**Solution: choosing the strain along [100] under uniaxial stress that gives Ga3In2As3N2 (Imm2) its wanted volume per atom**

For Ga3In2As3N2 (Imm2), find the strain along [100] under uniaxial stress at which the volume per atom comes to 20.310 Å³ within 0.009 Å³. Each run is a calculation with PBE in VASP 6.6.1. At settings other than -1, -0.5, 0, +0.5 and +1 %, no runs are possible.

The first run, at -0.5 %, gives 20.227 Å³. Next step: 0 %, chosen because the value is too low and stretching a crystal usually gives it more volume. This run gives 20.271 Å³. The straight line through the last two points meets the target near +0.44 %. Next, then, is +0.5 %, with 20.315 Å³. Here the result meets the target of 20.310 Å³ within the tolerance, and the search is finished.